This example asks at which biaxial strain in its plane the electron affinity of BiSbTe3 (single layer) equals 4.49 eV, to within 0.02 eV. We answer it by calculations in VASP 6.6.1 with PBEsol. Calculations are available only at the following settings: 0, +0.8, +1.6 and +2.4 %.

At 0 %, the first calculation gives 4.37 eV. Since the first run already sat at one end of the range of settings and its value was too low, the remaining candidates all lie on one side of it. Of these, +1.6 % comes next, and it gives 4.62 eV.

A linear estimate from the last two runs puts the target at about +0.77 %. The nearest setting we can use is +0.8 %, and it gives 4.50 eV. With this, the target of 4.49 eV is met within the tolerance, and the search is complete.